This section searches 12 crystals that contain tantalum for one with a volume per atom of 16.395 Å³. A deviation of 0.600 Å³ is allowed. Each candidate is calculated separately with r2SCAN+rVV10 in VASP. The mean atomic mass does not need to be calculated. The table lists it for every candidate.

| candidate | structure | mean atomic mass (u) |
|---|---|---|
| TaMoN | P4/nmm | 97.0 |
| Lu2MgTa | Heusler | 138.8 |
| TaMoSeS3 | P3m1 | 75.3 |
| Ti2TaSe6 | C2/m | 83.4 |
| TaPtS4 | P2/m | 84.0 |
| TaB2 | P6/mmm | 67.5 |
| TaW3Te8 | Imm2 | 146.1 |
| TaV3N4 | R-3m | 48.7 |
| Ta2ZnS4 | P-3m1 | 79.4 |
| BaLi2Ta2O7 | I4/mmm | 52.1 |
| TaWMo | P3m1 | 153.6 |
| Sr2TaBiO6 | Pmm2 | 66.1 |

Among crystals that contain tantalum, a higher mean atomic mass mostly goes with a larger volume per atom. This is known from earlier results. It helps us choose the next candidate.

For the first run, I chose TaPtS4. Its calculated volume per atom is 20.016 Å³.

The last result is above the target. So I looked for a lower mean atomic mass. Sr2TaBiO6 has a mean atomic mass of 66.1 u and gives 16.545 Å³.

The target of 16.395 Å³ is met within the tolerance. The search over crystals took two runs.